# Finding the strain along [100] under uniaxial stress that gives SiGeO4 (Cmmm) a target transverse strain

The target is a transverse strain of -0.19 % for SiGeO4 (Cmmm), with a tolerance of 0.02 %, and the setting to be varied is the strain along [100] under uniaxial stress. The calculations are done with PBE in the unnamed code. It should be kept in mind that the runs are restricted to the settings -2.4, -1.2, +1.2 and +2.4 %.

The first calculation, at -1.2 %, gives 0.15 %. A crystal that is stretched in one direction usually shrinks across it, as is known from physics. With the current value too high, this fixes the side on which the next setting lies, and +2.4 % was therefore run. Its result was -0.24 %.

With the target somewhere between the values at -1.2 % and +2.4 %, the search continues at +1.2 %, where the result is -0.13 %. Between the neighbouring settings +1.2 % and +2.4 %, the result passes through the target of -0.19 %, but neither setting itself lies within the tolerance. A straight line between their results suggests the target would be reached at about +1.9 %. The closest actual result is that of +2.4 %, namely -0.24 %.

The following table gathers the runs described above and gives them in the order in which they were done.

<table>
<tr><th>strain (%)</th><th>transverse strain (%)</th></tr>
<tr><td>-1.2</td><td>0.15</td></tr>
<tr><td>2.4</td><td>-0.24</td></tr>
<tr><td>1.2</td><td>-0.13</td></tr>
</table>